**Results of the band gap search over crystals that contain silver**

Here is the search for a band gap of 3.985 eV, within 0.200 eV, among 8 crystals that contain silver. Each candidate was calculated in turn with G0W0@PBEsol in VASP. The crystal structures were relaxed with r2SCAN before these calculations.

The table gives the mean atomic mass, known beforehand, for each candidate.

```json
[
  {"candidate": "AgSiBO4", "structure": "I-4", "mean atomic mass (u)": 30.1},
  {"candidate": "Ag3AsS4", "structure": "I-42m", "mean atomic mass (u)": 65.8},
  {"candidate": "AgGeBO4", "structure": "I-4", "mean atomic mass (u)": 36.5},
  {"candidate": "AlAg", "structure": "WC type", "mean atomic mass (u)": 67.4},
  {"candidate": "AgRu", "structure": "CsCl type", "mean atomic mass (u)": 104.5},
  {"candidate": "AgP2", "structure": "P2_1/c", "mean atomic mass (u)": 56.6},
  {"candidate": "AgSnBO4", "structure": "I-4", "mean atomic mass (u)": 43.1},
  {"candidate": "NaAgH2S2", "structure": "Pm", "mean atomic mass (u)": 32.8}
]
```

For crystals that contain silver, previous results suggest that the mean atomic mass and the band gap mostly move in opposite directions. Candidates with a higher mean atomic mass should therefore have a smaller band gap, and I chose on that basis.

The first candidate was AlAg, and its band gap came out as 0.000 eV. With the result too low, AgSiBO4 came next because of its lower mean atomic mass (30.1 u). It gave 4.926 eV. Going by a straight line through the last two results, a mean atomic mass of about 37.2 u should hit the target. That made AgGeBO4, with 36.5 u, the next choice, and it gave 3.946 eV. That matches the target of 3.985 eV, so the search among the crystals ended here after three runs.